## Matching a wanted net spin moment per atom within crystals of four elements

Goal: find, among 11 crystals of four elements, one with a net spin moment per atom of 0.80 μB (±0.03 μB). Each candidate is calculated in turn with PBE in VASP.

Previous calculations provide the density of states near the Fermi level for each candidate, listed below.

```
candidate   structure  DOS within 0.2 eV of the Fermi level (states/eV per atom)
MnCoPd3Pt3       Pmm2                                                       1.13
MnAlFeSb         P2_1                                                       0.78
Fe3CoNiPt        Amm2                                                       0.90
Mg2ZnCuO4        P4mm                                                       0.21
CrWCN             R3m                                                       0.26
Zr2HfVN4         Pmm2                                                       0.44
NaScFe2O4      P4/mmm                                                       0.51
CdFe4PbB4        Cmmm                                                       0.57
Ca2NbVO6       P4/mmm                                                       0.29
FeNi3PdPt3      P-4m2                                                       0.97
ZrHf2CrC4        C2/m                                                       0.34
```

For crystals of four elements, previous calculations show density of states near the Fermi level and net spin moment per atom mostly rising together: a higher density of states near the Fermi level, a larger net spin moment per atom. The choice follows from that. I started with CrWCN. Its net spin moment per atom comes out as 0.25 μB. Fell short. Next, CdFe4PbB4, whose density of states near the Fermi level is higher at 0.57 states/eV per atom, gives 0.45 μB. Linear estimate: the target sits at a density of states near the Fermi level near 1.11 states/eV per atom. Of the remaining candidates, MnCoPd3Pt3 (1.13 states/eV per atom) is closest, giving 0.97 μB. A straight line through the last two results puts the target at a density of states near the Fermi level of about 0.95 states/eV per atom. Closest among those left is FeNi3PdPt3 (0.97 states/eV per atom), which gives 0.80 μB. That is the one, so no further candidates need to be checked.